### A search among crystals of space group P3m1 for a given elastic constant C11

Which of 8 crystals of space group P3m1 reaches an elastic constant C11 of 424.6 GPa within 10.0 GPa? We answer this by calculating each candidate in turn with PBEsol in VASP. Earlier calculations give the volume per atom of each candidate, as the table lists.

```
candidate     volume per atom (Å³)
MnFeNi                        10.2
BaSrCdAs2                     29.9
ZrWN                          13.7
MgZn2CdSe2S2                  23.0
Mg2CdTe2Se                    31.2
NaLi5P2                       15.9
InAg2Au                       18.1
LaCeO3                        15.4
```

Among crystals of space group P3m1, a larger volume per atom mostly goes with a lower elastic constant C11, according to earlier results. The search uses this to pick the next candidate.

We begin with LaCeO3, which gives 212.6 GPa. The result falls short of the target. We therefore pick MnFeNi, whose volume per atom is smaller at 10.2 Å³, and obtain 525.9 GPa. A linear estimate from the last two results suggests a volume per atom of about 11.9 Å³. Among those left, ZrWN is closest with 13.7 Å³. Its result is 428.9 GPa. This crystal meets 424.6 GPa, and the search concludes.